Among 10 films with (11-20) faces, one with an ionisation energy of 4.55 eV, within 0.06 eV, is sought. Candidates are calculated one at a time with PBE in GPAW. Structural relaxation had been carried out separately, with PBEsol. The following table gives, for each candidate, the band gap obtained in earlier calculations.

| candidate | crystal structure | film | band gap (eV) |
|---|---|---|---|
| InAlN2(11-20) | P3m1 | 9.9 Å | 1.1 |
| MgHg2SeS2(11-20) | P3m1 | 4.2 Å | 2.5 |
| KMgAs(11-20) | P6_3mc | 6.7 Å | 0.7 |
| Cd2AsCl(11-20) | P3m1 | 8.9 Å | 0.7 |
| CdSe(11-20) | wurtzite | 4.3 Å | 2.2 |
| ScAgS2(11-20) | R3m | 5.5 Å | 1.5 |
| ZnHgSeS(11-20) | P3m1 | 6.0 Å | 1.7 |
| MgGeSe3(11-20) | R3c | 6.6 Å | 1.2 |
| Hg2TeSe(11-20) | R3m | 4.5 Å | 1.2 |
| Mg3P2(11-20) | P-3m1 | 8.3 Å | 1.0 |

The choice is guided by earlier results for films with (11-20) faces, in which the ionisation energy is mostly higher where the band gap is larger.

The calculation for KMgAs(11-20), taken first, yields 3.69 eV. The result is too low, which points to a larger band gap. The next candidate is therefore MgGeSe3(11-20), with a band gap of 1.2 eV, and it gives 5.80 eV. A straight line through the two latest results suggests a band gap near 0.9 eV. The remaining crystal closest to it is Mg3P2(11-20) (1.0 eV), with a result of 4.35 eV. A straight line through the last two results puts the target at a band gap of about 1.0 eV. Of the crystals left, InAlN2(11-20) comes nearest, at 1.1 eV, and gives 5.27 eV. The search ends here. Its guiding rule and the values found so far require a band gap between 1.0 eV and 1.1 eV, a range that none of the untried candidates occupies. The closest value, 4.35 eV, was found for Mg3P2(11-20).